### Matching a target maximum zone-centre phonon frequency without LO shift among crystals that contain germanium

Calculations with PET-OMAD-S, run in UPET, are made one candidate at a time to find which of 9 crystals that contain germanium reaches a maximum zone-centre phonon frequency without LO shift of 287 cm⁻¹, within 20 cm⁻¹. Earlier calculations give the volume per atom for every candidate, as shown in the table.

| candidate | volume per atom (Å³) |
|---|---|
| Si3Ge2SnC2 (Cm) | 15.79 |
| Pt2SiGe (P2_1/m) | 15.52 |
| GeSn4C (P3m1) | 25.68 |
| NbSi3Ge2C2 (Cmm2) | 15.49 |
| GeBi2Te2S2 (Imm2) | 28.87 |
| CsGeI2Cl (Pmmm) | 36.01 |
| ZrSi3Ge2C2 (Cmm2) | 16.06 |
| GeSn (wurtzite) | 28.50 |
| Si8Ge3C (Cm) | 19.72 |

For crystals that contain germanium, earlier results suggest that the volume per atom and the maximum zone-centre phonon frequency without LO shift tend to move in opposite directions. Candidates with a larger volume per atom are therefore expected to have a lower maximum zone-centre phonon frequency without LO shift.

1. We start with GeSn4C, which gives 568 cm⁻¹.
2. This is too high, so a crystal with a larger volume per atom is tried next: CsGeI2Cl, whose volume per atom is 36.01 Å³. It gives 144 cm⁻¹.
3. Since the value is too low, we turn to GeBi2Te2S2, with a smaller volume per atom of 28.87 Å³. The result is 295 cm⁻¹.

This is the crystal that was sought, and no further candidates need to be checked.